The question is at which share of Hg replaced by Cd the density of ZnHgS2 (Cm) reaches 5.54 g/cm³, within 0.08 g/cm³. I answered it with r2SCAN calculations in VASP. Calculations can only be done at 0, 33.3, 66.7 and 100 %.

The first run is at 100 % and gives 4.50 g/cm³. The opening run was at the limit of the settings and gave too low a value. All other settings are therefore on the same side, and 33.3 % came next. It returned 5.55 g/cm³. This is close enough to 5.54 g/cm³, and the search ends after two runs.